**Density of Ta2O5 (I4/mmm) and the pressure required for a given value**

The density of Ta2O5 (I4/mmm) is to be brought to 5.627 g/cm³, within 0.010 g/cm³, by adjusting the pressure. Each run is a PET-OMAD-S calculation in UPET. Runs can be performed only at 0, 1.5, 3, 4.5 and 6 GPa.

Starting at 0 GPa, one obtains 5.570 g/cm³. Given that pressure raises the density, a value that is too low points towards 1.5 GPa. The run at that setting gives 5.627 g/cm³. This falls within the tolerance of the target, so the search ends.